The task is to find, among 11 crystals that contain tantalum, a crystal whose density of states near the Fermi level is 0.194 states/eV per atom, to within 0.020 states/eV per atom. Each candidate is calculated in turn with PBE+rVV10L in VASP. The table below lists the mean nearest-neighbour distance of each candidate, taken from earlier calculations.

| candidate | structure | mean nearest-neighbour distance (Å) |
|---|---|---|
| Ta2Re3 | R-3m | 2.74 |
| Ta2Co3Ru3 | Pmmm | 2.63 |
| Ta3Pt5W2 | P4/mmm | 2.78 |
| TaNbP2 | P-6m2 | 2.54 |
| TaB2 | P6/mmm | 2.01 |
| TaNbN2 | P-6m2 | 2.21 |
| TaVMoP3 | P-6 | 2.43 |
| TaWTe2Se2 | P3m1 | 2.64 |
| TaW2Si6 | Fmmm | 2.63 |
| Ba2ZrTaO6 | P4/mmm | 2.23 |
| TaW2Mo | P4/mmm | 2.77 |

Since earlier results for crystals that contain tantalum show that a larger mean nearest-neighbour distance mostly goes with a higher density of states near the Fermi level, we can use the mean nearest-neighbour distance to guide the choice.

For the first candidate, Ta3Pt5W2, the density of states near the Fermi level is 0.713 states/eV per atom.

Too high. Ba2ZrTaO6, with a smaller mean nearest-neighbour distance of 2.23 Å, comes next. It yields 0.195 states/eV per atom.

Since the result lies within the tolerance of the target, this is the crystal we were searching for.